# Finding the biaxial strain in the (001) plane that gives Ta5SbAs3 (Cm) the wanted mean nearest-neighbour distance

Goal: find the biaxial strain in the (001) plane at which the mean nearest-neighbour distance of Ta5SbAs3 (Cm) is 2.6743 Å, give or take 0.0010 Å. The calculations are done with PBEsol in the unnamed code. Only a fixed set of settings is available for runs, namely -1, 0, +1 and +2 %.

The first run, at 0 %, gives 2.6551 Å. The value so far is too low. Since stretching a crystal usually moves its atoms apart, the next setting to try is +2 %, and it gives 2.6738 Å. This falls inside the tolerance, so the search is finished.